### Strain normal to the plane of Mg2NiAu (P4/mmm) as a function of biaxial strain in the (110) plane

For Mg2NiAu (P4/mmm), the strain normal to the plane is to be brought to -1.698 % within 0.200 % by choosing the biaxial strain in the (110) plane. Runs use PBE in Quantum ESPRESSO. Calculations are limited to -1, -0.5, +0.5 and +1 %.

Starting at +0.5 %, the value comes out at -0.850 %. +1 % is tried next because the value so far is too high and a crystal that is stretched in a plane usually gets thinner across it. The result is -1.573 %. This is close enough, and the search ends.